Identification of a crystal with a given volume per atom from among crystals of space group I-42m

Among 8 crystals of space group I-42m, one is sought whose volume per atom equals 15.1 Å³ within 0.8 Å³. The candidates are calculated one after the other with PBE in the unnamed plane-wave code.

The candidates are listed below together with their known mean atomic mass.

```
candidate,mean atomic mass (u)
AlB3P4,22.9
C,12.0
Zn4SeO3,48.6
Zr2CdSnTe4,115.5
Mn3AlN4,31.0
CdHg3Se4,128.8
Zr2PdSi4Ge,59.2
Ga3BiO4,60.3
```

The choice is guided by earlier results for crystals of space group I-42m: where the mean atomic mass is higher, the volume per atom is mostly larger as well. For AlB3P4, the first candidate, the calculation gives 13.8 Å³. The result lies below the target. The next choice is therefore Mn3AlN4, whose mean atomic mass of 31.0 u is higher. Its result is 9.9 Å³. For Mn3AlN4, the result moved in the wrong direction, which shows that the mean atomic mass is not the sole guide. The search is continued. To raise the result, the search moves to a higher mean atomic mass: Zr2PdSi4Ge, with 59.2 u, gives 16.6 Å³. A straight line through the last two results puts the target at a mean atomic mass of about 52.9 u. Of the crystals left, Zn4SeO3 comes nearest, with 48.6 u. It gives 14.5 Å³. This lies within the tolerance, and the crystal is accordingly the one sought.